### Density of Al4SbAs3 (R3m) as a function of biaxial strain in the (0001) plane

Search log for Al4SbAs3 (R3m): which biaxial strain in the (0001) plane gives a density of 3.87 g/cm³, with a tolerance of 0.01 g/cm³? Each point is a PBE calculation in VASP 6.6.1. Only -2, -1, 0, +1 and +2 % are available as settings for the runs.

Starting point 0 % yields 3.75 g/cm³.
With the value too low and the fact that stretching a crystal usually lowers its density, −1 % is the next setting to run. It yields 3.81 g/cm³.
The target should fall at about −2.0 %, going by a straight line through the last two runs. −2 % is the nearest available choice and gives 3.87 g/cm³.
Close enough to 3.87 g/cm³. Done after three runs.